Calculations with mBJ (VASP) are used to find the share of Se replaced by Sb that brings the maximum gap near the Fermi level of MoSeS (R3m) to 0.863 eV, within 0.020 eV. All structures had been relaxed with PBE+D3(BJ) prior to these calculations. Calculations are available only at the following settings: 0, 8.33, 14.29 and 25 %.

The search starts at 14.29 %, giving 0.655 eV. This is below the target. A second run at 8.33 % establishes the direction and gives 0.709 eV.

The target is not yet reached, though the direction is correct. At 0 % the result is 0.874 eV. This lies within the tolerance, and the search ends.